MgGeN2 (Pna2_1): determination of the strain along [001] under uniaxial stress required for a specified transverse strain

The aim is to establish, by SevenNet-l3i5 calculations in SevenNet 0.13.0, the strain along [001] under uniaxial stress at which the transverse strain of MgGeN2 (Pna2_1) equals 0.247 % to within 0.030 %. For this study, calculations are possible at -1.5, -0.75, +0.75 and +1.5 % and at no other setting.

The initial run was made at −1.5 % and gave 0.338 %. With the current result too high, the search moves to −0.75 %, because a crystal that is stretched in one direction usually shrinks across it. The new value is 0.165 %. No setting meets the tolerance. The target of 0.247 % lies between the results for −1.5 % and −0.75 %, which are neighbouring settings, but neither is close enough. The nearer is −0.75 %, at 0.165 %. A straight line between the two results reaches the target at about −1.11 %.